Finding the biaxial strain in its plane that gives TaS2 (single layer) a chosen minimum optical phonon frequency

The task is to find the biaxial strain in its plane at which TaS2 (single layer) has a minimum optical phonon frequency of 222 cm⁻¹, to within 1 cm⁻¹. The calculations use PBEsol in VASP 6.6.1. Only the following settings are available for runs: 0, +1, +2 and +4 %.

The first run, at 0 %, gives 226 cm⁻¹.

The result at the extreme setting exceeds the target, which leaves settings on a single side. Of these, +1 % is the next to run, and it returns 222 cm⁻¹. The result at +1 %, 222 cm⁻¹, is close enough to 222 cm⁻¹, and we stop after two runs.